Task: among 15 crystals that contain arsenic, find one with a minimum direct gap of 2.2 eV, within 0.1 eV. I compute one candidate at a time, using r2SCAN in VASP. I relaxed all crystal structures with PBEsol before these calculations. Known mean atomic mass for all candidates:

```
candidate,structure,mean atomic mass (u)
In4AsP3,Cm,78.4
Al5InAs2P4,Cm,43.6
AlGaInAs3,Cm,72.7
AuAsP2O7,C2,40.5
In2AsP,I-42d,83.9
Al3As2P,P3m1,43.6
AgAsF4,Pmn2_1,43.1
GaBAs2,P-4m2,57.6
Al8SbAs7,Pm,53.9
AlBSbAs,R3m,58.6
GaAlAs2,Pm,61.6
Ga3In2As5,R3m,81.3
FeAs2,Pnnm,68.6
Al5InAs4P2,Pmm2,50.9
Ga2In2As3P,R3m,78.1
```

My choice follows earlier results for crystals that contain arsenic, in which the minimum direct gap is mostly smaller where the mean atomic mass is higher.

I start with GaBAs2. Its minimum direct gap comes out at 0.9 eV.

That is below the target. Next is AuAsP2O7, with a lower mean atomic mass of 40.5 u. Result: 2.8 eV.

That is above the target. Next is Al5InAs4P2, with a higher mean atomic mass of 50.9 u. Result: 1.7 eV.

Below target. The next choice is AgAsF4, with a lower mean atomic mass of 43.1 u, giving 2.6 eV.

The result is above the target, so the next pick has a higher mean atomic mass. That is Al5InAs2P4, with 43.6 u, and it gives 2.2 eV.

That is the crystal sought. I needed five runs to find it.